This memo records a search for the pressure at which BP (zinc blende) has a minimum direct gap of 3.483 eV, within 0.005 eV, using PBEsol in Quantum ESPRESSO. The accessible settings are limited to 0, 3, 6 and 12 GPa.

Run 1 at 0 GPa: 3.379 eV. The first run used an end setting of the range and the result was too low. Only settings on one side remain. The next run uses 6 GPa, which gives 3.432 eV.

By a linear estimate, the target lies at about 11.8 GPa. Running at the nearest available setting, 12 GPa, gives 3.484 eV. This is within tolerance of the target, and the search ends.